The question is at which biaxial strain in the (100) plane the density of CsNbWO6 (Imma) reaches 5.688 g/cm³, within 0.020 g/cm³. I answered it with PBEsol calculations in VASP 6.6.1. For this one, runs can be done at 0, +1.5, +3 and +4.5 % and nowhere in between.

A first calculation at +4.5 % comes out at 5.568 g/cm³. The value so far is too low. Since stretching a crystal usually lowers its density, the next setting to try is +3 %, and that gives 5.700 g/cm³. This is within tolerance. The answer is +3 %, giving 5.700 g/cm³, found after two runs.